At which strain along [100] under uniaxial stress does the effective hole mass of CdGe2SnO7 (C2) reach 2.360 mₑ, within 0.010 mₑ? We answer this with r2SCAN calculations in VASP 6.6.1. Keep in mind that runs exist for -2, -1, 0, +1 and +2 % only.

We start at 0 % and get 2.331 mₑ.

The value lies below the target, and one run alone does not show the direction. So we also calculate at +1 % and get 2.385 mₑ.

None of the available settings works. The results for the neighbouring settings 0 % and +1 % lie on either side of 2.360 mₑ, each outside the tolerance. The best we can offer is +1 %, at 2.385 mₑ. A straight line between the two results gives about +0.5 % for the target.